To find the thickness of a film with (100) faces that brings the band gap of GaAlP2 (P-4m2) to 1.15 eV (within 0.03 eV), I ran a series of PBE calculations with CP2K. The settings available are 5.8, 9.7, 13.6 and 17.5 Å. No other values can be run.

At 5.8 Å the result is 0.52 eV. Too low on the first try, and that try was already at one end of the range. So the remaining candidates all lie on one side, and the next run uses 9.7 Å, giving 1.01 eV.

Right direction, not far enough yet. The run at 17.5 Å gives 1.14 eV. That meets the target within the tolerance, and the search ends here.